**Dependence of the minimum direct gap of MgSiO3 (R-3) on the biaxial strain in the (0001) plane and choice of a working point**

The question here is which biaxial strain in the (0001) plane gives MgSiO3 (R-3) a minimum direct gap of 5.98 eV, to within 0.02 eV. Calculations with PBEsol, run in ABINIT, are used to answer it. All calculations start from structures that were relaxed earlier with PBE. The possible settings for a run are limited to -3, -2, -1 and 0 %, so the answer has to be found among these values.

Starting at −3 %, the result is 6.23 eV. The value obtained at the extreme setting used first is too high. This leaves only the settings on one side to be examined, beginning with −1 %, for which the calculation gives 5.98 eV. With this the target of 5.98 eV is met within the tolerance, and the search is complete.